Search over biaxial strain in the (001) plane for a target strain normal to the plane of ScAl (CsCl type)

For ScAl (CsCl type), the question was at which biaxial strain in the (001) plane its strain normal to the plane would equal -1.4 %, within 0.4 %. It was answered with PET-OMAD-S calculations run in UPET. The settings open to the runs were limited to -2.4, -1.2, +1.2 and +2.4 %.

The starting point was -2.4 %, where the value came out as 4.1 %.

The last value was too high. The next setting, +1.2 %, was taken from the side indicated by the fact that a crystal that is stretched in a plane usually gets thinner across it, and the run gave -1.6 %. The result matched the target of -1.4 % within the tolerance, and no further runs were made.